### Finding the strain along [1-100] under uniaxial stress that gives GeC (R-3m) a chosen c-axis lattice thermal conductivity at 300 K

We want to find the strain along [1-100] under uniaxial stress at which GeC (R-3m) has a c-axis lattice thermal conductivity at 300 K of 61.9 W/(m K), give or take 0.5 W/(m K). To do so, we run calculations with PET-MAD-S 1.6 in UPET 0.3.1. It helps to keep in mind that the calculations cover just 0, +1, +2 and +3 %, and nothing beyond these settings.

The first run, at 0 %, gives 72.3 W/(m K). The first run already used a setting at one end of the available range, and its result came out too high. That leaves only settings on one side to try, so the next run uses +1 %. It gives 67.4 W/(m K). The last two points, joined by a straight line, suggest about +2.1 %. So the next run is at +2 %, the nearest setting, with a result of 64.9 W/(m K). A linear estimate from the last two runs puts the target near +3.2 %. The nearest setting we can use is +3 %, and it yields 62.0 W/(m K). The target of 61.9 W/(m K) has now been reached closely enough, and the search finishes after four runs.